## Tuning the lattice parameter a of HfN (rock salt) by pressure

For HfN (rock salt), I need the pressure that brings the lattice parameter a to 4.467 Å, within 0.002 Å. The runs use PBEsol in Quantum ESPRESSO. My choice is limited to 0, 2, 4, 6 and 8 GPa.

At 2 GPa the result is 4.487 Å. The value so far is too high. Since pressure usually shortens the lattice parameters, I moved to 4 GPa, which gave 4.477 Å. From a straight line through the last two runs: about 6.0 GPa. Next run at 6 GPa, the closest I can use. Result: 4.467 Å. This is close enough to 4.467 Å. The search ends after three runs.